## Matching a set maximum zone-centre phonon frequency without LO shift for WS3 (ReO3 type) by varying the biaxial strain in the (001) plane

To find the biaxial strain in the (001) plane giving WS3 (ReO3 type) a maximum zone-centre phonon frequency without LO shift of 370.32 cm⁻¹ (tolerance 0.50 cm⁻¹), a series of optB88-vdW calculations was carried out in CP2K 2026.2. Runs can be carried out at 0, +1.5, +3 and +4.5 %, and nowhere in between.

Starting at 0 %, the result is 359.80 cm⁻¹. With the first result too low at an end of the range, only one side of the settings was left to try. Setting +3 % came next and yielded 367.16 cm⁻¹.

On a linear estimate from the two latest runs, the target lies near +4.3 %. The nearest setting is +4.5 %, giving 370.22 cm⁻¹. This lies within the tolerance, so the search ends here.